We search 13 single layers for an electron affinity of 5.32 eV within 0.06 eV, running rVV10 in VASP for one candidate after another. The crystal structures were relaxed beforehand with PBE+D3(BJ). Previous calculations provide the band gap of every candidate, as listed below.

| candidate | band gap (eV) |
|---|---|
| MoSe2 | 1.57 |
| Hf3SeS5 | 0.96 |
| AuI | 1.65 |
| HfSe2 | 0.50 |
| Hf2SeS3 | 0.83 |
| GaInSe2 | 1.63 |
| MoS2 | 1.80 |
| ZnCd3Se4 | 1.85 |
| Bi3SbTe6 | 0.88 |
| HfBrN | 2.20 |
| GeSnSe4 | 0.15 |
| GaInSeS | 1.22 |
| Sn3Se2S4 | 0.89 |

Earlier results for single layers show that those with a larger band gap mostly have a smaller electron affinity. This guides the choice of the next candidate.

First, ZnCd3Se4 is calculated, giving an electron affinity of 4.29 eV. That is too low, so a crystal with a smaller band gap comes next: Sn3Se2S4, with a band gap of 0.89 eV. It gives 5.33 eV. This crystal meets the target of 5.32 eV within tolerance, so the search stops.